Below, 9 crystals with the zinc-blende structure are examined one at a time until one has an elastic constant C12 within 5.00 GPa of 147.80 GPa. Each elastic constant C12 is calculated with PBEsol in the unnamed code. Earlier calculations give the formation energy for every candidate, as shown in the following table.

```json
[
  {"candidate": "TaC", "formation energy (eV/atom)": -0.0670},
  {"candidate": "InBi", "formation energy (eV/atom)": 0.0535},
  {"candidate": "GaP", "formation energy (eV/atom)": -0.4107},
  {"candidate": "InGe", "formation energy (eV/atom)": 0.3059},
  {"candidate": "GaN", "formation energy (eV/atom)": -0.5816},
  {"candidate": "GaBi", "formation energy (eV/atom)": 0.0528},
  {"candidate": "AlN", "formation energy (eV/atom)": -1.4504},
  {"candidate": "GaAs", "formation energy (eV/atom)": -0.3164},
  {"candidate": "ScN", "formation energy (eV/atom)": -1.6996}
]
```

The choice is guided by what earlier results show for crystals with the zinc-blende structure: where the formation energy is higher, the elastic constant C12 is mostly lower.

Starting with GaP, we obtain 60.09 GPa.

The value lies below the target. The next candidate, AlN, has a lower formation energy of -1.4504 eV/atom and yields 157.44 GPa.

The result lies above the target, so the search moves to a higher formation energy. GaN, at -0.5816 eV/atom, gives 147.11 GPa.

The search therefore ends with this crystal.